The strain along [001] under uniaxial stress at which the volume per atom of La4NiO8 (Cmmm) reaches 13.727 Å³, within 0.005 Å³, is sought by calculations with r2SCAN in VASP. Calculations are available for -1, -0.5, 0, +0.5 and +1 % only.

A first run at 0 % gives 13.754 Å³.

It is known that stretching a crystal usually gives it more volume. As the current value is too high, -1 % is run next and gives 13.704 Å³.

A linear estimate from the last two runs places the target at about -0.54 %, so the nearest available setting, -0.5 %, is used. It gives 13.728 Å³.

The target of 13.727 Å³ is met within the tolerance, and the search is stopped.

The table below gives every run in the order performed.

\begin{tabular}{lr}
\hline
strain (\%) & volume per atom (Å³) \\
\hline
0 & 13.754 \\
-1 & 13.704 \\
-0.5 & 13.728 \\
\hline
\end{tabular}